The question is which of 10 crystals of space group I4mm comes within 10.0 GPa of an elastic constant C11 of 216.7 GPa. Calculations with MACE-MPA-0 in MACE check one candidate at a time. From earlier calculations, the candidates have the following volumes per atom:

```
candidate,volume per atom (Å³)
AlCoCu,11.8
Fe2CoNi2,11.4
LaCeTeO2,21.7
LuCo2SiGe,14.9
AlNiCu,12.1
Ni4SiGe3,12.8
HfNb2CN2,11.4
Hf2NbCN2,11.7
LaGdCuO4,13.8
Ba4BiPO,35.6
```

Earlier results for crystals of space group I4mm show a trend: as the volume per atom grows, the elastic constant C11 mostly falls. This trend steers the choice of the next candidate. The first calculation treats LaCeTeO2 and yields 135.6 GPa. Since the value is too low, we choose LuCo2SiGe, whose volume per atom is smaller at 14.9 Å³. Its result is 213.3 GPa. This crystal is the one the search looks for, and the search ends after two runs.